The task is to pick from 11 films with (11-20) faces the one whose work function is 4.62 eV, to within 0.03 eV. Each candidate in turn is calculated with WC, using SIESTA.

The mean nearest-neighbour distance of every candidate is known from earlier calculations. The table lists them.

```
candidate,crystal structure,film,mean nearest-neighbour distance (Å)
LuScBiSb(11-20),R3m,8.6 Å,2.907
CuBi(11-20),NiAs type,8.8 Å,2.637
Si3C(11-20),R3m,8.2 Å,2.012
Al2NiAg(11-20),R-3m,4.2 Å,2.518
MnBi(11-20),NiAs type,6.3 Å,2.813
Si2GeC(11-20),P3m1,5.1 Å,2.008
Bi(11-20),R-3m,13.7 Å,3.052
NiRu(11-20),R-3m,6.6 Å,2.460
BaAgAs(11-20),P6_3/mmc,6.8 Å,2.813
GaInBi2(11-20),R-3m,8.5 Å,2.988
MgGeSb2(11-20),P3m1,6.6 Å,2.681
```

A guide for films with (11-20) faces: when the mean nearest-neighbour distance is larger, the work function is mostly smaller. Earlier results show this.

1. The first calculation, for LuScBiSb(11-20), gives a work function of 3.89 eV.
2. That is too low. So we take a crystal with a smaller mean nearest-neighbour distance: NiRu(11-20), at 2.460 Å. It gives 4.33 eV.
3. The result falls short of the target, so a smaller mean nearest-neighbour distance is needed. Si3C(11-20) has 2.012 Å and gives 4.61 eV.

That matches the target of 4.62 eV. The search ends here.